Search over strain along [111] under uniaxial stress for a chosen density of Cd2Os2O7 (Fd-3m)

The question is which strain along [111] under uniaxial stress brings the density of Cd2Os2O7 (Fd-3m) to 9.14 g/cm³, within 0.01 g/cm³. Each run uses PBEsol in VASP 6.6.1. Only the settings -3, -2, -1 and 0 % are available for runs.

The first run, at -2 %, gives 9.09 g/cm³. Because stretching a crystal usually lowers its density, a value that is too low points to -3 %. That setting gives 9.13 g/cm³. That meets the target of 9.14 g/cm³ within tolerance. The search stops here, after two runs.